For GaSe (P-6m2), the number of layers is to be found at which the ionisation energy equals 6.28 eV to within 0.04 eV. The question is answered by calculations with HSE06@PBE, using GPAW. The geometries were taken from an earlier relaxation with PBE+D3(BJ). No settings other than 1, 2, 3 and 4 layers were considered in the calculations.

At 4 layers, the first run yields 5.53 eV. The extreme setting used first gave too low a value. Consequently, only the settings on one side were left to be tried, and the run with 2 layers followed, yielding 5.82 eV. The last step was in the right direction but insufficient, so the search is continued at 1 layer, where 6.28 eV is obtained. This meets the target: at 1 layer, 6.28 eV is obtained. In total, three runs were made.